### Screening crystals of three elements for a specified minimum direct gap

This record addresses the following question: which of 14 crystals of three elements has a minimum direct gap of 1.5 eV, within 0.1 eV? The minimum direct gap is calculated for one candidate at a time with LAK in VASP. Prior to these calculations, all structures had been relaxed using PBE+D3(BJ). The candidates and their known mean atomic mass are as follows.

```
candidate  structure  mean atomic mass (u)
AgNO2           Imm2                 38.47
AlB7N8          Imm2                 13.42
Ga2TeSe        P-3m1                 86.50
MgSnO2          P4mm                 43.75
Sc2SeS2        P-3m1                 46.60
GeSn2Se6       P-31m                 87.10
ZrPtSe4         P2/m                100.36
Bi2Te2Se        R-3m                150.43
W3MoSe8        P-6m2                106.60
SnSeS           C2/m                 76.58
W4Se3S5           P1                 94.38
Zn2PBr          P3m1                 60.41
Sb4Se5S       Pmn2_1                 91.40
ZrHfCl8           P2                 55.33
```

The choice of candidate is guided by earlier results for crystals of three elements: where the mean atomic mass is higher, the minimum direct gap is mostly smaller. The first calculation, for ZrHfCl8, yields 4.1 eV. To bring the result down, a crystal with a higher mean atomic mass is chosen, namely Bi2Te2Se at 150.43 u, and it yields 0.5 eV. Too low, so the search moves to a lower mean atomic mass. W3MoSe8, with 106.60 u, gives 1.4 eV. The search therefore ends with this crystal, having required three runs in total.